We want the mean nearest-neighbour distance of PbS (rock salt) at 2.9331 Å, within 0.0020 Å. Calculations with PBEsol in Quantum ESPRESSO 7.5 tell us which pressure achieves this. We treat the settings as a discrete list: 0, 1, 2 and 3 GPa. A run at any value outside this list is not possible.

At 2 GPa, our first run yields 2.9187 Å. So far the result is too low. We know that pressure usually brings the atoms closer together. This points us to 0 GPa, and the run there gives 2.9489 Å. A linear estimate from the last two runs points to about 1.0 GPa. We run at 1 GPa, the closest setting we have, and get 2.9334 Å. With this value inside the tolerance, the search is complete after three runs.

Here are all the runs from this section, in the order we carried them out.

```json
[
  {"pressure (GPa)": 2, "mean nearest-neighbour distance (Å)": 2.9187},
  {"pressure (GPa)": 0, "mean nearest-neighbour distance (Å)": 2.9489},
  {"pressure (GPa)": 1, "mean nearest-neighbour distance (Å)": 2.9334}
]
```